Which pressure puts the volume per atom of Mg (hcp) at 20.329 Å³, allowing 0.100 Å³ either way? Runs with RPBE in SIESTA 5.4.2 provide the answer. The calculations could be run only at 0, 2, 4, 6 and 8 GPa.

The search begins at 4 GPa, which gives 21.435 Å³. The result is too high. Basic physics says that pressure lowers the volume per atom. This makes 8 GPa the sensible next setting. It returns 20.037 Å³. The target lies between the results at 4 GPa and 8 GPa. So the next run is at 6 GPa, between the two. It gives 20.685 Å³. The search ends without a match. Settings 6 GPa and 8 GPa are neighbours, and the target of 20.329 Å³ lies between their results. Neither result is within the tolerance, though. The closer of the two is 8 GPa, at 20.037 Å³. A straight line between them would reach the target at about 7.1 GPa.